The task was to find which of 9 films with (110) faces that contain ruthenium had a surface energy of 2.178 J/m², within 0.030 J/m². The surface energy was calculated with PBE in VASP for one candidate at a time.

Earlier calculations had given the mean nearest-neighbour distance for each candidate, as shown in the following table.

```
candidate        crystal structure    film  mean nearest-neighbour distance (Å)
AgIrRu2(110)                  Pmmm   6.7 Å                                2.642
Al2CoPtRu2(110)               P4mm   4.1 Å                                2.442
Ni2RuSi6(110)                 Immm   6.3 Å                                2.340
TiAlAgRu(110)                F-43m   4.4 Å                                2.512
TaNbRu2(110)                P4/mmm   6.5 Å                                2.666
TiTaCoRu(110)                 P4mm   8.7 Å                                2.562
Al2CuRu(110)                  Cmme   8.7 Å                                2.525
Hf2NiRu(110)                P4/mmm   9.1 Å                                2.635
Al2Ru(110)                  I4/mmm  17.8 Å                                2.573
```

Since earlier results for films with (110) faces that contain ruthenium mostly paired a larger mean nearest-neighbour distance with a higher surface energy, this was used to decide which candidate to try.

For the first candidate, Ni2RuSi6(110), the surface energy was 1.109 J/m². Because the result was too low, the search turned to a larger mean nearest-neighbour distance. Hf2NiRu(110), with a mean nearest-neighbour distance of 2.635 Å, gave 1.783 J/m². To bring the value up, a candidate with a larger mean nearest-neighbour distance was needed. The choice was TaNbRu2(110), at 2.666 Å, and its result was 2.349 J/m². From a straight line through the last two results, the target corresponded to a mean nearest-neighbour distance of about 2.657 Å. Among the candidates left, AgIrRu2(110) was nearest at 2.642 Å. Its result was 1.798 J/m². After four runs, the search ended without a match. Based on the results so far and the rule that guided the search, the wanted crystal should have had a mean nearest-neighbour distance between 2.642 Å and 2.666 Å, but none of the untried candidates fell in that range. The closest result was that of TaNbRu2(110), at 2.349 J/m².